**Steering the band gap of YSc2AlN4 (C2/m) with the biaxial strain in the (010) plane**

At what biaxial strain in the (010) plane does the band gap of YSc2AlN4 (C2/m) reach 0.27 eV, within 0.01 eV? Calculations with PBEsol in VASP answer the question. The calculations could be run only at -1, 0, +1 and +2 %.

A first run at 0 % returns 0.23 eV. Too low, then. One point alone does not reveal the direction, so the next run is at +2 %. It returns 0.30 eV. A straight line through the last two runs reaches the target at about +1.1 %. The nearest available setting is +1 %, which gives 0.27 eV. The value falls within the tolerance. With three runs, the search is complete.